## Screening crystals of four elements for a target band gap

The search covers 15 crystals of four elements, with the goal of a band gap of 4.2 eV within 0.2 eV. One candidate at a time is calculated with PBE, run in Quantum ESPRESSO 7.5.

For each candidate, the formation energy has been computed before. The following table lists these values.

```
candidate	formation energy (eV/atom)
NbAgWO6 (R3)	-1.967
Mg2ZnHgO4 (I4mm)	-1.591
Zn5Cd3Se3S5 (Cm)	-0.693
VMn2BiO7 (Cm)	-1.753
La4CuPdO8 (C2/m)	-2.441
LaYTa2O8 (C2)	-3.234
MnCoNiPd (Pmmm)	-0.021
GaIn5As3P3 (P31m)	-0.239
YNbSi2O8 (I-4m2)	-2.863
ScGaIn2O6 (R-3)	-2.041
ZrTiSi2Ge2 (F222)	-0.477
Ti2NbVO8 (Cmm2)	-2.755
MgZn2CdO4 (R3m)	-1.573
SrCaBr2Cl2 (R3m)	-2.291
Al7Ni2Cu3Ru2 (P4mm)	-0.475
```

Earlier results for crystals of four elements show that those with a higher formation energy mostly have a smaller band gap. This trend guides the choice of the next candidate.

For La4CuPdO8, the first candidate, the result is 0.0 eV. To raise the value toward the target, we move to a lower formation energy with LaYTa2O8, whose formation energy is −3.234 eV/atom. Its result is 4.1 eV. This is the crystal the search was looking for, so no further candidates need to be checked.